Matching a set value of density of states near the Fermi level in a screen of crystals of space group P6/mmm

Among 8 crystals of space group P6/mmm, one with a density of states near the Fermi level of 0.398 states/eV per atom, within 0.008 states/eV per atom, was sought. The density of states near the Fermi level was calculated for one candidate at a time with VASP at the r2SCAN+SOC level. The calculations were based on structures relaxed in advance with r2SCAN.

The mean atomic mass was available for every candidate in advance and is tabulated below.

| candidate | mean atomic mass (u) |
|---|---|
| LaHg2 | 180.0 |
| NbB2 | 38.2 |
| FeSn | 87.3 |
| InFe | 85.3 |
| FeSb | 88.8 |
| SnSb | 120.2 |
| MnB2 | 25.5 |
| CrB2 | 24.5 |

The selection is guided by earlier results for crystals of space group P6/mmm, in which a higher mean atomic mass mostly went with a higher density of states near the Fermi level.

A first calculation for FeSb gave 0.598 states/eV per atom. A result above the target was obtained, so CrB2 was selected, having a lower mean atomic mass of 24.5 u. The calculation gave 0.394 states/eV per atom. The target of 0.398 states/eV per atom is thus met within the tolerance, and the search is concluded after two runs.